## Finding the share of Ge replaced by Si that gives Mg2Ge (antifluorite) a desired Debye temperature

This section seeks the share of Ge replaced by Si at which Mg2Ge (antifluorite) attains a Debye temperature of 493 K, to within 6 K, using r2SCAN as implemented in VASP. Calculations are available only at 0, 25, 50, 75 and 100 %, so the answer can be given only in terms of these settings.

The first run, at 50 %, gives 525 K. This value is above the target, and to find out which way to proceed a second run is made at 0 %, which gives 471 K.

A linear estimate based on the last two runs puts the target near 20 %. Since the closest setting available is 25 %, the run is made there, with a result of 496 K. No further calculation is required, as this result already lies within the tolerance.